Finding a suitable elastic constant C13 among crystals that contain tin

The task is to find, among 9 crystals that contain tin, a crystal whose elastic constant C13 is 54.50 GPa, to within 2.00 GPa. Each candidate is calculated in turn with PET-MAD-S 1.6 in UPET.

For each candidate, the mean nearest-neighbour distance is known from earlier calculations:

```json
[
  {"candidate": "AuPdSnSb", "structure": "P3m1", "mean nearest-neighbour distance (Å)": 2.76},
  {"candidate": "Si2Ge3Sn", "structure": "P3m1", "mean nearest-neighbour distance (Å)": 2.43},
  {"candidate": "SiSnC2", "structure": "I-42d", "mean nearest-neighbour distance (Å)": 1.98},
  {"candidate": "SnPb6S7", "structure": "R-3m", "mean nearest-neighbour distance (Å)": 2.98},
  {"candidate": "Mg3Sn", "structure": "P6_3/mmc", "mean nearest-neighbour distance (Å)": 3.14},
  {"candidate": "BaAlSn", "structure": "P-6m2", "mean nearest-neighbour distance (Å)": 3.04},
  {"candidate": "SnPb2TeSe2", "structure": "I4/mmm", "mean nearest-neighbour distance (Å)": 3.08},
  {"candidate": "NaSnHBr2", "structure": "P4/mmm", "mean nearest-neighbour distance (Å)": 2.68},
  {"candidate": "Be2SiSnSb4", "structure": "I-4", "mean nearest-neighbour distance (Å)": 2.51}
]
```

For crystals that contain tin, a larger mean nearest-neighbour distance has mostly gone together with a lower elastic constant C13 in earlier results. We use this to decide which candidate to try.

Our first choice is Mg3Sn, and its elastic constant C13 turns out to be 31.46 GPa. That is too low, so the next candidate should have a smaller mean nearest-neighbour distance: SnPb6S7, at 2.98 Å. It gives 44.72 GPa. A linear estimate from the two most recent results suggests a mean nearest-neighbour distance of roughly 2.86 Å. The closest candidate left is AuPdSnSb, at 2.76 Å, which yields 61.63 GPa. After three runs, it is worth taking stock. The rule behind the search, together with the values computed so far, places the wanted mean nearest-neighbour distance between 2.76 Å and 2.98 Å. None of the candidates left to try has a value in that interval, so the search stops at this point. Of the crystals computed, AuPdSnSb came closest, at 61.63 GPa.